The pressure is sought at which AsOF (Cc) has a lattice parameter a of 4.34 Å, with a tolerance of 0.02 Å. Calculations with HSE06+D3 in VASP decide the question. The set of permitted settings is restricted to 0, 2, 4 and 8 GPa.

Starting at 0 GPa, the result is 4.62 Å. The setting 2 GPa is chosen next, since the value so far is too high and pressure usually shortens the lattice parameters. The calculation at 2 GPa gives 4.45 Å. A straight line through the last two runs reaches the target at about 3.3 GPa. The nearest available setting is 4 GPa, which gives 4.35 Å. The result lies within the tolerance, so the search ends here.

The following table lists each run described above, in the order performed.

| pressure (GPa) | a (Å) |
|---|---|
| 0 | 4.62 |
| 2 | 4.45 |
| 4 | 4.35 |